**Finding the biaxial strain in the (0001) plane that gives a target mean nearest-neighbour distance for Al6AsP5 (P3m1)**

The aim is the biaxial strain in the (0001) plane at which Al6AsP5 (P3m1) has a mean nearest-neighbour distance of 2.3773 Å (tolerance 0.0007 Å). Runs were done with PBEsol in VASP. The setting can only take the values -1, 0, +1 and +2 %.

I began at 0 % and got 2.3740 Å. The last value is too low, and stretching a crystal usually moves its atoms apart. The next setting is therefore +1 %, with a result of 2.3777 Å. The target was 2.3773 Å, and this result is within the tolerance, which ends the search. For exactly 2.3773 Å, interpolation between the runs gives about +0.89 %.